## A search among crystals that contain boron for a crystal with a given band gap

This search looks among 12 crystals that contain boron for one whose band gap is 0.53 eV within 0.09 eV, calculating candidates one by one with r2SCAN in VASP. The table below gives the mean nearest-neighbour distance of each candidate, taken from earlier calculations.

| candidate | structure | mean nearest-neighbour distance (Å) |
|---|---|---|
| Sc5B2N7 | R3m | 1.8759 |
| YRu3B2 | P6/mmm | 2.3271 |
| LaNiBN | P4/nmm | 1.8901 |
| AlB2SbP2 | P3m1 | 2.1288 |
| Al2GaB3As6 | P3m1 | 2.2000 |
| Sc3Al2BN6 | P3m1 | 1.8692 |
| GaB2P3 | P3m1 | 2.0497 |
| B8SbAsP6 | Amm2 | 1.9797 |
| LaNi3B2 | P6/mmm | 2.2731 |
| Ta3V3B8 | Cm | 2.0099 |
| CrBO3 | R-3c | 1.5026 |
| InBP2 | P-4m2 | 2.2233 |

Previous results for crystals that contain boron suggest that their band gap mostly falls as the mean nearest-neighbour distance rises, being smaller where the mean nearest-neighbour distance is larger. This relation guided which candidates were tried.

Starting with YRu3B2, the calculated band gap is 0.00 eV. The value falls short of the target, so the next candidate has a smaller mean nearest-neighbour distance. This is InBP2, with 2.2233 Å, and it gives 0.47 eV. That places it within the tolerance, and the search concludes after two runs.